**A search of crystals that contain arsenic for a specified band gap**

We screen 11 crystals that contain arsenic for a band gap of 3.24 eV, allowing 0.09 eV, with sequential r2SCAN calculations in VASP. A preceding relaxation with PBE provides the crystal structures used here. The candidates and their known mean atomic mass are as follows.

| candidate | mean atomic mass (u) |
|---|---|
| Ta2AsP (Pmm2) | 117 |
| Li2NbAsO6 (R3) | 28 |
| Li3SbAs2O6 (C2/m) | 32 |
| AlWAs2 (P3m1) | 90 |
| In6AsP5 (R3) | 77 |
| Y2GaPb2As (Amm2) | 123 |
| Na2AuAs (Cmcm) | 79 |
| NbAsO5 (Cc) | 35 |
| Ga3SbAsP (Cm) | 73 |
| Bi6Sb2AsPCl2O8 (P1) | 90 |
| CaBe2AsP (C2/m) | 33 |

The choice of candidates follows a trend seen in earlier results for crystals that contain arsenic. In these, a higher mean atomic mass usually comes with a smaller band gap. For CaBe2AsP, the first candidate, the calculation gives 0.90 eV. Since the result is too low, the next candidate has a lower mean atomic mass. Li2NbAsO6 (28 u) gives 3.22 eV. With this result inside the tolerance, the search identifies this crystal and concludes after two runs.